## The band gap of WTe2 (P6_3/mmc) as a function of number of layers

Calculations with r2SCAN, done in VASP, are used to find the number of layers at which the band gap of WTe2 (P6_3/mmc) comes to 1.027 eV, within a tolerance of 0.010 eV. Before these calculations, all structures were relaxed with rev-vdW-DF2. For reference, the available settings are 1, 2, 3 and 4 layers, and no others.

Starting at 4 layers, the calculation gives 0.987 eV. Since the first run already used the outermost setting and fell short, only one side of the range is left to try. With 3 layers, the value comes out at 1.033 eV. This lies within the tolerance, so the search ends after two runs.